## Share of Se replaced by S as a means of fixing the lattice parameter a of MoTeSe (single layer)

This experiment determines, with LDA in GPAW, the share of Se replaced by S at which MoTeSe (single layer) has a lattice parameter a within 0.0030 Å of 3.3241 Å. Only the settings 0, 33.3, 66.7 and 100 % are available for the calculations.

Run 1, at 0 %, gives 3.3479 Å.

The first run used an end setting of the range and its result was too high, so only settings on one side remain. The next is 66.7 %, which gives 3.3046 Å.

Drawing a straight line through the two latest results puts the target near 37 %, so the next run is at 33.3 %. It gives 3.3258 Å.

The value is within the tolerance, which ends the search after three runs.